We ask at which biaxial strain in the (11-20) plane the mean nearest-neighbour distance of LiTiS2 (P-3m1) reaches 2.4526 Å, within 0.0010 Å, and answer this with PBEsol calculations in the unnamed code. Calculations are available only at the following settings: -0.8, 0, +0.8 and +1.6 %.

At +0.8 %, the initial run returns 2.4705 Å. The current value is too high, and the physics offers a clear guide here: stretching a crystal usually moves its atoms apart. Following this, the search turns to 0 %, where the value is 2.4648 Å. That moved toward the target without reaching it. Continuing in the same direction to -0.8 % gives 2.4525 Å. The value falls within the tolerance, and the search stops here, having used three runs.